For Ge5Sn3C2 (Imm2), the biaxial strain in the (001) plane was sought at which the mean nearest-neighbour distance equalled 2.332 Å to within 0.003 Å. All runs used PBE in VASP. Runs were possible only at -3, -1.5, 0, +1.5 and +3 %.

At 0 %, the initial run yielded 2.348 Å.

The last result was too high. The next setting, -1.5 %, was chosen on the side indicated by the fact that stretching a crystal usually moves its atoms apart. It gave 2.333 Å.

That value lay within the tolerance, and the search was closed.